## Adjustment of biaxial strain in the (111) plane to reach a chosen minimum direct gap for ZnO (rock salt)

For ZnO (rock salt), the biaxial strain in the (111) plane is sought at which the minimum direct gap comes to 4.183 eV, with a tolerance of 0.020 eV. Each run uses PBE0@PBE as implemented in GPAW. The crystal structures had been relaxed beforehand with PBE. The available runs are restricted to the settings -2, -1, 0, +1 and +2 %.

The search starts at -1 %, where the result is 4.123 eV.

As the value is too low and its dependence on the setting is not yet known, the next run is placed at 0 %. It gives 4.068 eV.

From the last two runs, a linear estimate puts the target at approximately -2.1 %. The next run is therefore at -2 %, the nearest setting available, and gives 4.173 eV.

This lies within the tolerance, and the search is complete after three runs.